**Share of Ru replaced by Co as a control on the lattice parameter a of AlRu (CsCl type)**

The question here concerns AlRu (CsCl type): for what share of Ru replaced by Co is its lattice parameter a equal to 2.819 Å, within 0.008 Å? I address it with AM05, as implemented in Quantum ESPRESSO. Calculations are available only at the following settings: 0, 33.3, 66.7 and 100 %.

The first run, at 66.7 %, gives 2.876 Å. Being above the target, this result calls for a second run to establish the direction. At 33.3 % I obtain 2.930 Å. I reversed course and ran at 100 %, on the other side, because the previous step had gone the wrong way. The result there is 2.818 Å. That is close enough to 2.819 Å, and the search is complete. If I interpolate between the runs, the value 2.819 Å itself corresponds to about 99.4 %.